Computational screening of films with (111) faces by electron affinity

The aim is an electron affinity of 4.003 eV (within 0.200 eV) among 14 films with (111) faces. PBEsol calculations in Quantum ESPRESSO 7.5 treat one candidate at a time. For each candidate, the band gap from earlier calculations is shown below.

| candidate | crystal structure | film | band gap (eV) |
|---|---|---|---|
| CaCl2(111) | fluorite | 15.3 Å | 4.913 |
| Si(111) | diamond | 15.8 Å, H-capped | 0.780 |
| Ag2O(111) | Pn-3m | 5.4 Å | 0.735 |
| Mg3P2(111) | Pn-3m | 10.4 Å | 1.317 |
| Ge4H(111) | – | 13 Å, H-capped, H at the surface | 0.311 |
| Sn(111) | diamond | 3.8 Å, H-capped | 0.659 |
| Na3AgO2(111) | – | 13 Å, Ag at the surface | 0.157 |
| Ge4Br(111) | – | 13 Å, H-capped, Br at the surface | 0.155 |
| Li2S(111) | antifluorite | 9.9 Å | 3.586 |
| Ge3Br(111) | – | 10 Å, H-capped, Br at the surface | 0.188 |
| Rb2Se(111) | antifluorite | 18.4 Å | 1.793 |
| KNa3O2(111) | – | 13 Å, K at the surface | 0.613 |
| BaCl2(111) | fluorite | 12.5 Å | 5.442 |
| Na3LiO2(111) | – | 13 Å, Li at the surface | 2.145 |

The choice of candidates relies on a trend from earlier results for films with (111) faces: a larger band gap mostly goes with a smaller electron affinity.

For BaCl2(111), the first candidate, the calculated electron affinity is 1.675 eV. Next is Na3LiO2(111), whose band gap of 2.145 eV is smaller. Its result is 2.139 eV. Since the value is too low, Ge4Br(111) is tried next, having a smaller band gap of 0.155 eV. It yields 5.258 eV. Next comes Si(111), whose band gap of 0.780 eV is closest to the linear estimate of 0.956 eV. Its result is 3.928 eV. This identifies the crystal sought, which concludes the search.